Screening crystals of the CsCl type by maximum zone-centre phonon frequency without LO shift

Among 9 crystals of the CsCl type, the search looks for a maximum zone-centre phonon frequency without LO shift of 244 cm⁻¹, within 4 cm⁻¹. Each candidate receives its own calculation with LDA in the unnamed code.

The following table lists the mean atomic mass of each candidate, which is already known.

| candidate | mean atomic mass (u) |
|---|---|
| MnFe | 55.4 |
| NiPt | 126.9 |
| FeCo | 57.4 |
| NiSn | 88.7 |
| AlNi | 42.8 |
| FeNi | 57.3 |
| FePd | 81.1 |
| FePt | 125.5 |
| YZn | 77.1 |

Among crystals of the CsCl type, a higher mean atomic mass mostly goes with a lower maximum zone-centre phonon frequency without LO shift, according to earlier results. The search uses this to choose candidates.

The first result, for FePd, is 183 cm⁻¹.

The result falls short of the target. The search moves to a lower mean atomic mass and takes AlNi (42.8 u), which gives 308 cm⁻¹.

The last two results, joined by a straight line, point to a mean atomic mass of about 62.4 u. FeCo (57.4 u) lies nearest and gives 246 cm⁻¹.

With this match, the search concludes after three runs.